For TeSe5 (C2), the pressure is sought at which the density equals 6.0 g/cm³ to within 0.1 g/cm³. Each run uses PBE in VASP. The available settings are limited to 0, 1.5, 3 and 4.5 GPa.

A first calculation at 0 GPa gives 4.9 g/cm³. It is known that pressure raises the density. With the value so far too low, the search moves to 1.5 GPa, which yields 5.4 g/cm³. A linear estimate from the last two runs places the target near 3.3 GPa. The closest setting that can be run is 3 GPa, and it gives 5.8 g/cm³. The target is not yet reached in this direction. At 4.5 GPa, further on, the value is 6.0 g/cm³. With this result inside the tolerance, the search is complete after four runs.